Here's a search for the share of In replaced by Al at which In2O3 (C2/m) has a lattice parameter c of 6.724 Å (tolerance 0.060 Å). All runs are r2SCAN, done in VASP 6.6.1. Only 0, 25, 50, 75 and 100 % are available as settings for the runs, so intermediate values can't be checked directly.

I started at 100 % and got 5.619 Å. That first value was too low, and because it came from the setting at the edge of the range, there's just one direction left to try. 75 % came next and gave 5.813 Å. The value moved towards the target without reaching it, so 50 %, further along, is next. It comes out at 5.924 Å. That moved the right way but not far enough, so the next run is further on, at 0 %. It gives 6.876 Å. Between 0 % and 50 % the value crosses the target, so 25 % is next. It comes out at 6.699 Å. This one is inside the tolerance, which ends the search.